For Al2GaAs2P (P3m1), the question is which strain along [0001] under uniaxial stress yields a mean nearest-neighbour distance of 2.4160 Å within 0.0010 Å. Calculations with PET-MAD-S 1.6, carried out in UPET 0.3.1, provide the answer. It should be kept in mind that the calculations were restricted to -1.5, -0.75, 0, +0.75 and +1.5 %.

At −1.5 %, the initial run returns 2.4012 Å.

The current value is too low, and the physics offers a clear guide here: stretching a crystal usually moves its atoms apart. Following this, the search turns to 0 %, where the value is 2.4120 Å.

A straight line through the last two runs reaches the target at about +0.56 %. The nearest available setting is +0.75 %, which gives 2.4162 Å.

That result is close enough to the target, so no further runs are needed. In total the search took three runs.